Target: an effective electron mass of 0.62 mₑ, within 0.04 mₑ. Candidates: 12 crystals of space group Pm. Method: PBEsol in SIESTA 5.4.2, one candidate per run. The input structures were relaxed with r2SCAN prior to this work.

Values of band gap for each candidate, from earlier calculations, are listed below.

| candidate | band gap (eV) |
|---|---|
| Si3Ge2PbN8 | 1.6 |
| CsRb3Pb4Br12 | 2.8 |
| Cs3RbPb4Br12 | 2.8 |
| Hf2SiPbO8 | 1.3 |
| MgSiGeSnN4 | 0.8 |
| TaNb2AsO10 | 1.3 |
| Zn3Cd3Te4SeS | 0.3 |
| MgZnGa2In2O8 | 1.6 |
| Sc3AlN4 | 0.9 |
| NaLiSc2Hf4O12 | 4.0 |
| Mg4Ga2Ag2Se7S | 1.6 |
| MgZnCd2Te4 | 1.0 |

Among crystals of space group Pm, a larger band gap has mostly been found together with a larger effective electron mass in earlier results. This trend is used to select candidates. The search starts with Hf2SiPbO8, which gives 0.42 mₑ. Too low. Moving to a larger band gap, the next run is Si3Ge2PbN8 (band gap 1.6 eV), with a result of 0.47 mₑ. Since the value is below the target, CsRb3Pb4Br12 is chosen next for its larger band gap of 2.8 eV. It yields 0.63 mₑ. This meets the target of 0.62 mₑ, so the search ends with this crystal after three runs.